**Finding the biaxial strain in the (0001) plane that gives Si5SnC6 (R3) a chosen minimum direct gap**

Calculations with PBE+D3(BJ) in CP2K are used to find the biaxial strain in the (0001) plane at which the minimum direct gap of Si5SnC6 (R3) comes to 2.96 eV, within 0.02 eV. The calculations start from structures that had been relaxed beforehand with PBEsol. Calculations can be run only at the settings -1.6, -0.8, 0, +0.8 and +1.6 %, so the answer has to be taken from among these values.

At -0.8 %, the first run yields 2.71 eV.

With the result too low and only one point so far, a second run at 0 % is needed. It yields 2.84 eV.

Following a straight line through the last two runs, the target lies near +0.74 %. The next run uses +0.8 %, the nearest setting, and gives 2.96 eV.

This meets the target of 2.96 eV within the tolerance, and no further runs are needed.